The target is a formation energy of -0.724 eV/atom, with a tolerance of 0.030 eV/atom, among 10 crystals of space group P3m1 that contain oxygen. Each candidate is calculated separately with PBE+D3(BJ) in VASP.

The volume per atom of each candidate is already known from earlier calculations:

```
candidate  volume per atom (Å³)
Hg2GeSnO5                  14.8
AlAuO2                     12.7
InAuO2                     16.5
SnTeSeO8                   15.8
Hg2SnPbO5                  16.0
MgHg2SnO5                  13.9
AlBiO3                     13.2
GaAuO2                     13.5
LiSbO2                     14.8
CdH2O2                     10.6
```

Among crystals of space group P3m1 that contain oxygen, a larger volume per atom has mostly gone with a higher formation energy in earlier results, so the next candidate is chosen accordingly.

For InAuO2, the first candidate, the result is -0.441 eV/atom. That is too high, so the next pick has a smaller volume per atom: Hg2GeSnO5, with 14.8 Å³. It gives -0.910 eV/atom. From the last two results, the linear estimate is a volume per atom of about 15.5 Å³. Among those left, SnTeSeO8 is nearest with 15.8 Å³. It gives -0.788 eV/atom. A linear estimate from the last two points places the target near a volume per atom of 16.3 Å³. The nearest candidate left is Hg2SnPbO5 (16.0 Å³), which gives -0.734 eV/atom. With this result inside the tolerance, the search is complete after four runs.